**Dependence of the transverse speed of sound of TiOs (CsCl type) on share of Os replaced by Ru**

The question addressed here is at which share of Os replaced by Ru the transverse speed of sound of TiOs (CsCl type) comes to 3.63 km/s within 0.02 km/s. Calculations with PBEsol in VASP 6.6.1 provide the answer. Calculations are available only at the settings 0, 33.3, 66.7 and 100 %.

The search begins at 66.7 %, where the result is 3.43 km/s.

As the value falls short of the target and the direction of change is not yet known, a further run at 33.3 % is made. It yields 3.31 km/s.

Reversing the direction of the last step, the next run at 100 % gives 3.63 km/s.

With the result inside the tolerance, the search is complete after three runs.